Among 11 crystals of space group P3m1 that contain sulfur, I looked for one with a maximum zone-centre phonon frequency without LO shift of 413.13 cm⁻¹ within 3.00 cm⁻¹, calculating the maximum zone-centre phonon frequency without LO shift with GFN1-xTB in tblite 0.8.0 for one candidate at a time.

Earlier calculations provide the bulk modulus for each of the candidates. These values are collected in the table below.

```
candidate   bulk modulus (GPa)
ZrWSe3S                     51
TaWMo2S8                    58
NbWMo2S8                    56
NbMo3Se4S4                  51
W2Mo2TeS7                   65
NbW3SeS7                    59
ZrW3Se5S3                   55
NbW3Se2S6                   60
TaW2MoS8                    60
NbW2MoS8                    58
W2Mo2SeS7                   58
```

For crystals of space group P3m1 that contain sulfur, previous results indicate that the maximum zone-centre phonon frequency without LO shift is mostly higher when the bulk modulus is higher. This guided my selection. I started the search with NbW3SeS7, whose maximum zone-centre phonon frequency without LO shift came out as 447.69 cm⁻¹. The value exceeds the target. I therefore chose a candidate with a lower bulk modulus, namely ZrW3Se5S3 (55 GPa), and obtained 399.87 cm⁻¹. A linear estimate from the last two results places the target near a bulk modulus of 56 GPa. The nearest remaining candidate is NbWMo2S8, with 56 GPa, which gave 441.04 cm⁻¹. After three runs, the search ends without a match. The results so far, together with the rule that guided the search, place the wanted crystal at a bulk modulus between 55 GPa and 56 GPa, yet none of the untried candidates falls in that interval. The closest value I obtained was 399.87 cm⁻¹, for ZrW3Se5S3.